Searching films with (001) faces for a target electron affinity

Among 8 films with (001) faces, one with an electron affinity of 3.463 eV, within 0.100 eV, is sought. Each candidate gets a separate HSEsol calculation in VASP. The geometries used here were relaxed with PBEsol in an earlier step. The table lists the band gap for each candidate, taken from earlier calculations.

```
candidate      crystal structure                     film  band gap (eV)
PbS(001)               rock salt                   14.7 Å           1.16
PbF2(001)             P2_12_12_1                    8.0 Å           5.71
Sr2TiO4(001)              I4/mmm                    6.3 Å           3.42
TaAlTeO3(001)                  –  10 Å, Te at the surface           0.58
In3Tl2I5(001)                  –  12 Å, Tl at the surface           2.01
SnPb2S3(001)                Immm                   12.4 Å           1.05
In3Au2I5(001)                  –  12 Å, Au at the surface           1.67
RhAsTe(001)                P2_13                    6.2 Å           0.77
```

Among films with (001) faces, earlier results link a larger band gap to a smaller electron affinity in most cases. The search uses this. The search starts with TaAlTeO3(001), which gives 4.140 eV. Above the target. Next is In3Au2I5(001), whose band gap is larger at 1.67 eV, giving 4.330 eV. For In3Au2I5(001), the result moved away from the target. The band gap is only a rough guide, and another candidate comes next. Since the result lies above the target, Sr2TiO4(001) comes next, with a larger band gap of 3.42 eV. Its value is 1.614 eV. A straight line through the last two results puts the target at a band gap of about 2.23 eV. Of the remaining candidates, In3Tl2I5(001) comes nearest, at 2.01 eV, and gives 3.404 eV. The search ends here. This crystal meets the target of 3.463 eV.